**Finding the biaxial strain in the (010) plane that gives Si6Ge3Sn7 (Pm) a chosen mean nearest-neighbour distance**

Using r2SCAN in VASP, I searched for the biaxial strain in the (010) plane at which Si6Ge3Sn7 (Pm) has a mean nearest-neighbour distance of 2.545 Å, with a tolerance of 0.002 Å. Because the available runs cover just -1.5, 0, +1.5 and +3 %, the question can only be answered to the resolution of these settings.

At -1.5 %, the first calculation gives 2.512 Å. It is known that stretching a crystal usually moves its atoms apart. As the result up to this point was too low, this pointed towards +1.5 %, which gave 2.546 Å. The result is within the tolerance of the target, so the search finished after two runs.